Matching a target elastic constant C13 within crystals of space group P6_3mc

We ask which of 13 crystals of space group P6_3mc has an elastic constant C13 of 147.5 GPa, within 3.0 GPa, and calculate the elastic constant C13 one candidate at a time with PET-OMat-S in UPET.

Earlier calculations give the mean nearest-neighbour distance of each candidate, as the table lists.

| candidate | mean nearest-neighbour distance (Å) |
|---|---|
| LiFeN | 1.93 |
| Si3GeC2 | 1.99 |
| HfCrAlC | 2.24 |
| ZnHgS2 | 2.42 |
| ZnBeS2 | 2.18 |
| ScAlAu | 2.72 |
| ZrTiC2 | 2.05 |
| Na6ZnSe3S | 2.68 |
| TiGeC2 | 2.02 |
| RuBC | 1.82 |
| LiYGe | 2.72 |
| KSnAs | 2.95 |
| MoGe2C3 | 2.00 |

The search draws on earlier results for crystals of space group P6_3mc, in which the elastic constant C13 is mostly lower where the mean nearest-neighbour distance is larger.

The first candidate is KSnAs, and its elastic constant C13 comes out as 12.2 GPa. The result falls short of the target. We therefore pick RuBC, whose mean nearest-neighbour distance is smaller at 1.82 Å, and obtain 149.5 GPa. With this result the search finds its crystal and stops after two runs.